For SiGe2Sn3 (Cm), we look for the strain along [100] under uniaxial stress that gives a mean nearest-neighbour distance of 2.516 Å within 0.001 Å. The mean nearest-neighbour distance is calculated with r2SCAN, using VASP 6.6.1. The available settings are -3.6, -2.4, -1.2 and 0 %. Values between them cannot be run.

We start at −1.2 %. The result is 2.529 Å. The next run uses −3.6 % and gives 2.517 Å. This choice follows from two facts: the value so far is too high, and stretching a crystal usually moves its atoms apart. This lies within the tolerance around the target, and the search is complete after two runs.